At which biaxial strain in the (001) plane does the strain normal to the plane of In2Ge2O7 (Fd-3m) come to -0.6 %, within 0.1 %? We find out with PET-OMat-S in UPET. We restrict the search to the settings we can compute, which are -2, -1, +1 and +2 %.

At -2 % the calculation gives 1.3 %.

Here a crystal that is stretched in a plane usually gets thinner across it. Our result is too high, so +1 % is the sensible next step. It yields -0.6 %.

That is close enough to -0.6 %, and we stop here after two runs.